Among 11 crystals that contain palladium, a crystal is sought whose maximum zone-centre phonon frequency without LO shift lies within 6 cm⁻¹ of 216 cm⁻¹. The maximum zone-centre phonon frequency without LO shift is obtained candidate by candidate from r2SCAN calculations in VASP. The candidates and their volumes per atom, as known from earlier calculations, are summarised below.

\begin{tabular}{lrr}
\hline
candidate & structure & volume per atom (Å³) \\
\hline
PdSi2 & fluorite & 16.013 \\
TaPd & P4/mmm & 16.108 \\
Pd2Si & antifluorite & 15.363 \\
TiPdSn & half-Heusler & 19.631 \\
PdTe2 & CdI2 type & 25.080 \\
HfPdSn & half-Heusler & 21.017 \\
Al3Pd2 & P-3m1 & 15.895 \\
ZrPdSn & half-Heusler & 21.452 \\
NiCuPdSn & Pmmm & 14.225 \\
PdO & P4\_2/mmc & 12.537 \\
BaPd2Bi2 & P4/mmm & 27.803 \\
\hline
\end{tabular}

For crystals that contain palladium, a larger volume per atom has mostly been accompanied by a lower maximum zone-centre phonon frequency without LO shift in earlier results. This relation is used to direct the search. The first candidate is PdO, whose maximum zone-centre phonon frequency without LO shift comes out as 607 cm⁻¹. The last result is too high, so a crystal with a larger volume per atom was taken next: BaPd2Bi2, with a volume per atom of 27.803 Å³. It gave 161 cm⁻¹. A linear estimate from the last two results suggests a volume per atom of roughly 25.920 Å³. The closest remaining candidate is PdTe2, with 25.080 Å³, whose calculation yielded 179 cm⁻¹. A straight line through the last two results places the target at a volume per atom of about 19.483 Å³. Of the remaining candidates, TiPdSn comes nearest, at 19.631 Å³, and it gave 219 cm⁻¹. As this agrees with the target of 216 cm⁻¹, the crystal in question is the one sought, found after four runs.